The runs below seek the strain along [001] under uniaxial stress at which BN (zinc blende) has a volume per atom of 5.877 Å³, within 0.006 Å³. All of them were carried out with r2SCAN+D3(BJ) in the unnamed code. The settings available for runs are -1, 0, +1 and +2 %, and each run uses exactly one of them.

A first calculation at 0 % returns 5.838 Å³.

The value so far was too low, and since stretching a crystal usually gives it more volume, the search moved to +2 %, which gave 5.916 Å³.

According to a linear estimate based on the last two runs, the target is reached at about +1.0 %. The nearest available setting is +1 %, where the result is 5.876 Å³.

The result falls within the tolerance around the target 5.877 Å³, which ended the search after three runs.